## A chosen band gap for LaAlO3 (cubic perovskite), reached by varying the share of La replaced by Y

The question is at what share of La replaced by Y the band gap of LaAlO3 (cubic perovskite) equals 3.03 eV, give or take 0.03 eV. Each run is a PBE calculation in the unnamed plane-wave code. The available settings are 0, 25, 50, 75 and 100 %, and no others.

At 25 %, the result is 3.32 eV. The value is above the target. To see which way the setting acts, we try 50 % and get 3.14 eV.

The linear estimate from the last two runs is about 65 %. The closest available setting is 75 %, and it gives 3.01 eV. That is within the tolerance, so the search stops here.